For CaPd4O8 (R-3m), the biaxial strain in the (0001) plane giving a density of 5.06 g/cm³ within 0.01 g/cm³ is located by calculations with BEEF-vdW in VASP. Calculations are available only at the following settings: -3, -1.5, 0, +1.5 and +3 %.

Starting at +3 %, the calculation returns 5.04 g/cm³.

It is known that stretching a crystal usually lowers its density. As the value was too low, the search moved to +1.5 %, and the result was 5.10 g/cm³.

Neither +1.5 % nor +3 % gives a result within the tolerance of the target value, although the target of 5.06 g/cm³ lies between their results and no setting lies between them. The best available result is 5.04 g/cm³, at +3 %. By linear interpolation, the target would be reached near +2.5 %.